For BiSCl (Pnma), the share of S replaced by Se was sought at which the lattice parameter c equalled 11.51 Å to within 0.08 Å. The runs used r2SCAN+D3(BJ) in VASP. The set of settings at which runs could be made was restricted to 0, 25, 50, 75 and 100 %.

The first run, at 0 %, gave 9.92 Å. The first run sat at one end of the range of settings and fell short of the target. With settings left on one side only, 50 % was chosen next. It gave 11.13 Å. A straight line through the last two runs reached the target at about 66 %. The nearest setting available was 75 %, which gave 11.47 Å. This met the tolerance, and no further runs were needed. In total, three runs were made.